This protocol describes a search through 12 crystals that contain tin for a Debye temperature of 522.3 K, within 10.0 K. The candidates are calculated one by one with the unnamed plane-wave code at the r2SCAN level.

Before the search, the mean atomic mass of each candidate is available. The values are these:

| candidate | structure | mean atomic mass (u) |
|---|---|---|
| ZrSnTe | P4/nmm | 112.5 |
| FeRu5Sn6 | C2/m | 106.1 |
| SnPb2Se3 | P-3m1 | 128.3 |
| TiSnO4 | Cmmm | 38.4 |
| Ti4Fe8Sn3C | Pm-3m | 62.9 |
| Ge2SnN4 | P2_1/m | 45.7 |
| Sn3N4 | P6_3/m | 58.9 |
| Si9Ge2Sn | Cm | 43.1 |
| ZnSnO3 | R3c | 46.4 |
| Si2SnC | P31m | 46.7 |
| ZnCdSn2O4 | P4/mmm | 59.9 |
| SiSn4 | R-3m | 100.6 |

The choice is guided by earlier results for crystals that contain tin. In those, crystals with a higher mean atomic mass mostly show a lower Debye temperature.

1. Run 1: Ti4Fe8Sn3C, which gives 506.1 K.
2. Too low. The next candidate should have a lower mean atomic mass, so we take ZnCdSn2O4, whose mean atomic mass is 59.9 u. Result: 309.2 K.
3. Contrary to the rule of thumb, ZnCdSn2O4 took us further from the target. The mean atomic mass evidently does not decide everything, and the search goes on. Since we are below the target, we move to a lower mean atomic mass. TiSnO4, at 38.4 u, gives 649.7 K.
4. The last two results, on a straight line, point to a mean atomic mass of roughly 46.4 u. Among those left, ZnSnO3 is closest (46.4 u). Result: 521.1 K.

Hence this crystal is the one we set out to find, and the search ends.